### Search over biaxial strain in the (001) plane for a set maximum atomic spin moment in Mn3Ni3Sn2 (Amm2)

At what biaxial strain in the (001) plane does the maximum atomic spin moment of Mn3Ni3Sn2 (Amm2) reach 2.242 μB, within 0.005 μB? Calculations with PBEsol in VASP answer this. Calculations can be run at -2.4, -1.2, 0, +1.2 and +2.4 % and at no other settings.

At 0 %, the first result is 2.259 μB. The value lies above the target. A second point is needed. At -2.4 %, the result is 2.227 μB. The next setting comes from a straight line through the last two runs, which gives about -1.3 %. The nearest available choice is -1.2 %. The run there gives 2.242 μB. This lies close enough to the target of 2.242 μB. The search stops after three runs.